Our aim was to tune the strain along [111] under uniaxial stress until the volume per atom of Ge (diamond) came within 0.04 Å³ of 23.04 Å³. All runs were done in Quantum ESPRESSO with PBEsol. Only the settings -2.4, -1.2, 0, +1.2 and +2.4 % were possible for the runs.

The run at -2.4 % comes out at 22.52 Å³. Since stretching a crystal usually gives it more volume and our value was too low, it made sense to try 0 % next. That run gave 22.85 Å³. The linear estimate from the last two runs is about +1.4 %. We used +1.2 %, the nearest available setting, which gives 23.04 Å³. We stopped here, since this result is within the tolerance. In total the search took three runs.